### Finding the share of Ti replaced by Hf that gives La2Ti2O7 (Fd-3m) a chosen volume per atom

The question here is at which share of Ti replaced by Hf the volume per atom of La2Ti2O7 (Fd-3m) reaches 13.13 Å³, to within 0.06 Å³. We answer it with MACE-MPA-0 calculations in MACE. The available settings are 0, 25, 50, 75 and 100 %. Any answer therefore has to be one of these values.

The first run, at 75 %, gives 14.01 Å³. The value is too high so far. Since one result says nothing about the direction, we try a second setting, 25 %, and obtain 13.40 Å³. Drawing a straight line through the last two results, we expect the target near 3 %. We take the closest setting we can, 0 %, and get 13.09 Å³. This meets the target: at 0 %, the value is 13.09 Å³. The search took three runs.